# On the number of layers required for a given band gap of GaS (R3m)

The aim is to find the number of layers at which the band gap of GaS (R3m) equals 2.444 eV, within a tolerance of 0.040 eV. The calculations use HSE06@PBE in GPAW 26.7.0. The crystal structures had been relaxed beforehand with PBE+D3(BJ). The set of settings at which calculations were possible is limited to 1, 2, 3 and 4 layers.

The search begins at 2 layers, where the value obtained is 2.822 eV.
The value lies above the target. To establish the direction in which to proceed, a second run is made at 3 layers, with the result 2.569 eV.
The value approached the target without reaching it, so the setting is taken further, to 4 layers, where the result is 2.446 eV.
This lies within the tolerance around the target of 2.444 eV, and the search ends after three runs.